We search 10 crystals of the Cu3Au type for a minimum optical phonon frequency of 45.66 cm⁻¹, allowing a tolerance of 2.00 cm⁻¹. Each candidate is treated individually with SevenNet 0.13.0 at the SevenNet-0 level.

The following table gives the mean nearest-neighbour distance of the candidates, taken from previous calculations.

```
candidate  mean nearest-neighbour distance (Å)
VRh3                                     2.699
InPt3                                    2.866
GaPt3                                    2.790
NiPt3                                    2.741
ThPb3                                    3.484
FePt3                                    2.745
TaHg3                                    3.086
AlPt3                                    2.775
TiAg3                                    2.922
ZrRh3                                    2.813
```

Within crystals of the Cu3Au type, a larger mean nearest-neighbour distance has mostly been found together with a lower minimum optical phonon frequency in previous results, and this observation informs which candidate is examined next.

Calculation of the minimum optical phonon frequency of VRh3, the first candidate, gives 102.95 cm⁻¹. The value lies above the target. The next candidate, ThPb3, has a larger mean nearest-neighbour distance of 3.484 Å and gives 44.34 cm⁻¹. Accordingly, this is the crystal in question, and the search ends here.